## Li4I2O (single layer): the biaxial strain in its plane that gives a chosen band gap

The band gap of Li4I2O (single layer) is to be brought to 4.270 eV, within 0.008 eV, by choosing the biaxial strain in its plane. The calculations use ABINIT with PBEsol. Calculations can be done at 0, +0.75, +1.5 and +2.25 % and at no other setting.

At 0 %, the first run gives 4.428 eV. A value that is too high at the outermost setting leaves a single direction open. The search therefore continues with +0.75 % and obtains 4.378 eV. The last two runs, joined by a straight line, point to about +2.37 %. At +2.25 %, the nearest setting available, the result is 4.273 eV. This agrees with 4.270 eV to within the tolerance, and the search is complete.